The candidates are 10 crystals of space group P-3m1 that contain tungsten. The goal is a mean nearest-neighbour distance of 2.61 Å, within 0.03 Å. Each candidate is calculated separately with r2SCAN in the unnamed code. The mean atomic mass of every candidate is already known and is listed below.

| candidate | mean atomic mass (u) |
|---|---|
| HfWC2 | 96.6 |
| Ti4W5 | 123.4 |
| Al2W4CN | 101.9 |
| WMoC2 | 76.0 |
| WMo2Se9 | 90.5 |
| W2Mo | 154.5 |
| WMo2O9 | 43.3 |
| WMo3N4 | 66.0 |
| ScInW2O8 | 54.6 |
| WMo2S9 | 55.4 |

Earlier results for crystals of space group P-3m1 that contain tungsten show that those with a higher mean atomic mass mostly have a larger mean nearest-neighbour distance. This guides the choice of candidates. The first candidate is WMo2Se9. Its mean nearest-neighbour distance comes out as 2.44 Å. The result lies below the target. The search moves to a higher mean atomic mass. The next candidate is Al2W4CN, with 101.9 u. It yields 2.32 Å. The rule of thumb fails for Al2W4CN, whose result moved away from the target. This shows that the mean atomic mass does not explain everything. The search proceeds. Since the value is too low, the next crystal needs a higher mean atomic mass. Ti4W5 has a mean atomic mass of 123.4 u. Its calculated value is 2.61 Å. The target of 2.61 Å is met by this crystal. The search stops after three runs.